**Finding the pressure that gives TiTa (P3m1) a target mean nearest-neighbour distance**

The task is to find the pressure at which TiTa (P3m1) has a mean nearest-neighbour distance of 2.8628 Å, to within 0.0020 Å. The mean nearest-neighbour distance is calculated with PBEsol in GPAW. Only the settings 0, 1.5, 3 and 6 GPa are available for the runs, so the answer has to be one of these.

We start at 3 GPa. The result is 2.8525 Å. The value so far is too low. Since pressure usually brings the atoms closer together, the next setting to try is 0 GPa, which gives 2.8712 Å.

A straight line through the last two runs reaches the target at about 1.3 GPa. The nearest available setting is 1.5 GPa, which gives 2.8617 Å. That result is close enough to 2.8628 Å, and the search stops after three runs.